Calculations with PBEsol, run in VASP, can tell us at which biaxial strain in the (100) plane the in-plane stress of Pt8Si7Ge (Pm) comes to −4.8 GPa, within a tolerance of 0.8 GPa. The calculations can only be carried out at a fixed set of settings, namely -3, -1.5, +1.5 and +3 %.

The first run, at −3 %, gives −8.8 GPa. It is known that more stretching needs more tensile stress. Because the result obtained so far is too low, the next run uses +1.5 %, and it yields 4.1 GPa.

A straight line through the last two runs reaches the target at about −1.6 %. The nearest available setting is −1.5 %, which gives −4.5 GPa. This is close enough to the target of −4.8 GPa, so the search stops after three runs.